## Search over strain along [001] under uniaxial stress for a chosen mean nearest-neighbour distance of ZrHf3S8 (C2/m)

At which strain along [001] under uniaxial stress does the mean nearest-neighbour distance of ZrHf3S8 (C2/m) come to 2.5415 Å, within 0.0004 Å? The search answers this with PET-OMat-S+D3(BJ) calculations in UPET. Calculations are available only at -0.8, 0, +0.8 and +1.6 %.

The first run is at 0 %. It gives 2.5381 Å.
A result that is too low calls for a change of setting. The change is chosen because stretching a crystal usually moves its atoms apart. +1.6 % is taken next. It yields 2.5414 Å.
With 2.5414 Å, the run at +1.6 % is within the tolerance. The search ends here.